**Search for the biaxial strain in the (110) plane that gives NaCl (rock salt) the wanted minimum direct gap**

Using Elk with PBEsol, a series of runs for NaCl (rock salt) was made to locate the biaxial strain in the (110) plane that gives a minimum direct gap of 4.81 eV to within 0.01 eV. At 0, +0.75, +1.5 and +2.25 %, and at no other setting, runs could be performed.

The first run, at 0 %, gives 4.99 eV. The first run was made at one end of the available range, and its result was too high. Only settings on one side of it therefore remain, and the next run uses +0.75 %, which gives 4.93 eV. A straight line through the last two runs reaches the target at about +2.25 %. The nearest available setting is +2.25 %, which gives 4.81 eV. Since this is within the tolerance, no further runs are needed, and the search is complete after three runs.